Here we search 9 crystals that contain platinum for a maximum zone-centre phonon frequency without LO shift of 347.28 cm⁻¹, allowing 6.00 cm⁻¹. The calculations use PET-OMat-S in UPET and treat one candidate at a time. The following table shows the mean atomic mass for all candidates, taken as known.

| candidate | mean atomic mass (u) |
|---|---|
| CoNi3Pt2 (C2/m) | 104.2 |
| CoNiPt2 (Pmmm) | 126.9 |
| TiPt7Si5Ge3 (Pm) | 110.7 |
| Al5PtRh4 (P4/m) | 74.2 |
| TaCoPtRu (P4mm) | 134.0 |
| Ni6PdPt (P4/mmm) | 81.7 |
| Ti2TaNi6Pt3 (Pmm2) | 101.2 |
| Co3Pd2Pt2 (I4/mmm) | 111.4 |
| TaInPt (half-Heusler) | 163.6 |

Among crystals that contain platinum, a higher mean atomic mass has mostly gone together with a lower maximum zone-centre phonon frequency without LO shift in earlier results. This helps us decide which candidate to try next. Our starting candidate is Co3Pd2Pt2. Its maximum zone-centre phonon frequency without LO shift turns out to be 229.22 cm⁻¹. That lies below the target, so we look for a lower mean atomic mass. The choice is Al5PtRh4, whose mean atomic mass is 74.2 u, and the result is 345.08 cm⁻¹. The result lies within the tolerance, which makes this the crystal sought. No further candidates need to be checked.